Here we search 15 crystals of space group Immm for a mean nearest-neighbour distance of 2.998 Å, to within 0.040 Å. Each candidate is calculated in turn with MACE-MPA-0, using MACE.

Each candidate's mean atomic mass is already available. Here they are.

```
candidate   mean atomic mass (u)
SnPb2Se2S                    121
TaNbS5                        62
In3Pd                        113
Ni2Mo                         71
NaLiCu2Se2                    52
Ba3LaBi2                     161
Sc3CoC4                       30
Ba2CuO3                       64
Lu2In3N5                      76
Ni4Rh                         68
Hf3SnO8                       65
HfTiGe2O8                     42
AlCo2Ir                       84
Nb3WSi8                       57
Ta2Nb3P5                      80
```

Earlier results for crystals of space group Immm show that those with a higher mean atomic mass mostly have a larger mean nearest-neighbour distance, which helps guide the choice. For the first candidate, In3Pd, the calculated mean nearest-neighbour distance is 2.852 Å. Too low, so the next pick has a higher mean atomic mass. That is SnPb2Se2S, at 121 u, and it comes out at 3.018 Å. This crystal fits the target, and the search ends here.